Calculations with PBEsol in the unnamed plane-wave code were used to find at which pressure the volume per atom of NiSb (NiAs type) came to 14.994 Å³, within 0.090 Å³. The available settings were limited to 0, 5, 10, 15 and 20 GPa, and no runs were made at other values.

At 10 GPa, the starting point, the result was 15.757 Å³.

The result up to this point was too high. Because pressure lowers the volume per atom, the setting was changed to 15 GPa. This gave 15.343 Å³.

The straight line through the two most recent results crossed the target near 19.2 GPa. At 20 GPa, the nearest available setting, the result was 14.985 Å³.

This was within the tolerance, and the search ended.